We want the biaxial strain in the (001) plane at which the maximum atomic spin moment of FeAs (Pnma) comes to 1.007 μB, give or take 0.020 μB, and we are finding it with PBEsol in VASP. For now, the set of settings we can run is limited to -3, -1.5, 0, +1.5 and +3 %.

First up is the run at 0 %, which gives 0.910 μB. Too low so far. To see which way the value moves, we ran a second point at +3 % and got 1.089 μB. Following a straight line through the last two runs, the target should be near +1.6 %. At +1.5 %, the nearest setting available, we get 0.993 μB. This meets the target of 1.007 μB within the tolerance, and the search is finished.

All runs from this round are collected below, oldest first.

| strain (%) | max. spin moment of an atom (μB) |
|---|---|
| 0 | 0.910 |
| 3 | 1.089 |
| 1.5 | 0.993 |